Which of 15 crystals that contain sulfur has a density of 3.5 g/cm³, within 0.1 g/cm³? The density is calculated for one candidate at a time, with r2SCAN in VASP. For each candidate, the known mean atomic mass is shown in the table.

```
candidate	structure	mean atomic mass (u)
Mg3Cd3Te4S2	Pm	82.06
AlCuS2	Pmn2_1	38.66
CdHg2Se2S	Imm2	117.27
PbSnS2	P4/mmm	97.51
Zn2Pb6Se5S3	Pm	116.56
Zn5SeS4	I-4m2	53.41
Ge3SnS4	Pmmm	58.10
TiMo2S4	C2/m	52.57
Al5CuS8	F-43m	32.50
NaCu4Se2S2	P3m1	55.47
MgCdS2	P3m1	50.21
Zn4TeSe2S	P1	72.39
WCS	C2/m	75.97
Na2HgSnTe2S2	Fmm2	85.58
Zn3Se2S	P-3m1	64.36
```

For crystals that contain sulfur, earlier results link the mean atomic mass and the density. A higher mean atomic mass mostly means a higher density. The choice of candidates follows this rule.

1. The first candidate is Mg3Cd3Te4S2. Its density comes out at 4.4 g/cm³.
2. The result is above the target. The next choice is Zn4TeSe2S, with a lower mean atomic mass of 72.39 u. It gives 5.2 g/cm³.
3. Against the rule of thumb, Zn4TeSe2S gives a value further from the target. The mean atomic mass does not tell the whole story. We continue. Since the value is too high, we move to a lower mean atomic mass. The candidate is MgCdS2 (50.21 u), which gives 3.5 g/cm³.

This crystal meets the target. The search took three runs.